We look for the strain along [100] under uniaxial stress at which the volume per atom of Al2SbAs (P-4m2) equals 25.929 Å³, allowing a tolerance of 0.020 Å³. The answer comes from calculations with r2SCAN in VASP 6.6.1. Calculations are available only at the following settings: -3, -2, -1 and 0 %.

The first run, at 0 %, gives 26.073 Å³. Because stretching a crystal usually gives it more volume, a result that is too high tells us which side to search on. The next run uses -1 % and gives 25.939 Å³. The value is within the tolerance, which completes the search after two runs.